There are 13 point defects in crystals that contain magnesium to choose from. We want one with a defect formation energy of 3.98 eV, give or take 0.30 eV. Each candidate is calculated in turn with MACE-MPA-0+D3(BJ) in MACE.

Past calculations have worked out the outward shift of the neighbours for each of these crystals. The table below collects them.

```
candidate	crystal structure	defect	mean outward shift of neighbours (Å)
MgZnCdO3	P3m1	O vacancy (next to 1 Cd and 3 Mg), cell of 23 atoms	-0.08
MgZn5O6	P3m1	O vacancy (site 4 of 6), cell of 35 atoms	-0.27
MgZnCd4Se6	Pm	Se vacancy (site 2 of 6), cell of 23 atoms	-0.35
MgCdSeS	R3m	S-on-Se antisite, cell of 28 atoms	-0.09
MgZn4O5	R3m	O vacancy (site 1 of 5), cell of 29 atoms	-0.24
Mg3Zn5O8	Cm	O vacancy (site 4 of 6), cell of 31 atoms	-0.27
MgZnSn2O6	R3	O vacancy (site 1 of 2), cell of 39 atoms	0.06
MgZn3O4	Amm2	O vacancy (next to 2 Mg and 2 Zn), cell of 31 atoms	-0.17
Mg2SnO4	spinel	Mg vacancy, cell of 27 atoms	0.12
MgZnCd2O4	R3m	Cd vacancy (site 2 of 2), cell of 31 atoms	0.02
MgZnHgTe3	P3m1	Hg vacancy, cell of 23 atoms	-0.36
MgCdSn2O6	R3	Mg vacancy, cell of 39 atoms	0.08
MgZn2O3	Cm	Zn vacancy (site 2 of 4), cell of 35 atoms	0.21
```

The choice follows a trend seen in earlier results for point defects in crystals that contain magnesium. In these crystals, the defect formation energy mostly rises with the outward shift of the neighbours. A larger outward shift of the neighbours usually means a higher defect formation energy.

First up is the O vacancy in MgZnCdO3, with a defect formation energy of 5.25 eV. The result is above the target. We turn to a crystal with a smaller outward shift of the neighbours: the O vacancy in MgZn3O4, at -0.17 Å. Its result is 5.38 eV. This goes the wrong way. The O vacancy in MgZn3O4 did not follow the trend, which shows that the outward shift of the neighbours alone does not decide. We continue. To bring the value down, we need a smaller outward shift of the neighbours. The O vacancy in MgZn5O6 has -0.27 Å and gives 4.24 eV. That matches the target of 3.98 eV. The search ends here, after three runs.